Among 10 crystals that contain mercury, the aim was to find one whose band gap is 1.92 eV, give or take 0.08 eV. Each candidate was calculated in turn with TPSS, using VASP. The structures had already been relaxed with PBEsol before any of these calculations.

The table below lists each candidate together with its mean atomic mass, known beforehand.

| candidate | structure | mean atomic mass (u) |
|---|---|---|
| Hg2SeS | P3m1 | 128.05 |
| Hg2AsBr | P3m1 | 139.00 |
| CdHgS2 | P-4m2 | 94.28 |
| K2HgO2 | I4/mmm | 62.16 |
| Hg5TeSe2S2 | C222 | 135.26 |
| Hg3Pb2Te4Se | Imm2 | 160.55 |
| Na2HgO2 | I4/mmm | 55.71 |
| ZrHg3 | Cu3Au type | 173.25 |
| HgPbSeS | P3m1 | 129.71 |
| HgCdSe2 | R3m | 117.74 |

For crystals that contain mercury, previous results suggest that where the mean atomic mass is higher, the band gap is mostly smaller. I let that guide the search. I started with HgCdSe2, which came out at 0.00 eV. With the result too low, I turned to Na2HgO2, which has a lower mean atomic mass (55.71 u), and obtained 1.90 eV. So this is the crystal in question, and the search ended after two runs.